**Searching crystals that contain indium for a target minimum direct gap**

Calculations with GPAW 26.7.0 at the PBEsol level are applied to 12 crystals that contain indium, one at a time, to find a crystal whose minimum direct gap is 3.1 eV within 0.1 eV.

Previous calculations have established the mean nearest-neighbour distance for each candidate, and the table that follows gathers these results.

| candidate | structure | mean nearest-neighbour distance (Å) |
|---|---|---|
| LiInAsCl | R3m | 2.54 |
| MgIn2S4 | spinel | 2.51 |
| ScZnInC2 | P-4m2 | 2.24 |
| SrInAs | P3m1 | 2.87 |
| VInO4 | I4_1/amd | 1.78 |
| ScIn2Cu3O6 | C2/m | 1.91 |
| GaIn3S6 | R3 | 2.50 |
| InTlTeSe | Ima2 | 2.88 |
| InCuSn2P4 | I-4 | 2.37 |
| In2BP3 | I-4m2 | 2.30 |
| VInO4 | Cmcm | 1.78 |
| InAsF4 | Cmmm | 2.14 |

Earlier results for crystals that contain indium show that those with a larger mean nearest-neighbour distance mostly have a smaller minimum direct gap, and this trend guided the choice of candidates.

Calculated first, GaIn3S6 has a minimum direct gap of 0.6 eV. Because the last value is too low, VInO4 (Cmcm) is chosen next for its smaller mean nearest-neighbour distance of 1.78 Å, yielding 3.1 eV. This crystal is therefore the one that was sought, and the search ended there.